Screening crystals of space group P3m1 that contain nitrogen by band gap

The question was which of 9 crystals of space group P3m1 that contain nitrogen reaches a band gap of 5.5 eV within 0.1 eV, and we answered it by calculating one candidate at a time with HSE06@PBE in GPAW. Each structure was first relaxed with PBE, and these calculations started from the result. The mean atomic mass, already known for every candidate, is listed below.

```
candidate    mean atomic mass (u)
Al3BN4                         18
Y3Al2BN6                       35
Al2Ga3In3N8                    45
AlGa5In2N8                     45
AlGa2B3N6                      24
Al5GaIn2N8                     34
Al2InN3                        35
Al3Ga2InN6                     35
AlGa4InN6                      42
```

Earlier results for crystals of space group P3m1 that contain nitrogen show that those with a higher mean atomic mass mostly have a smaller band gap, which guides the choice among these candidates. A first calculation for Y3Al2BN6 yields a band gap of 2.8 eV. Since the result is too low, we chose Al3BN4, whose mean atomic mass is lower at 18 u, and obtained 5.5 eV. That is close enough to the target, 5.5 eV, and the search ends with this crystal after two runs.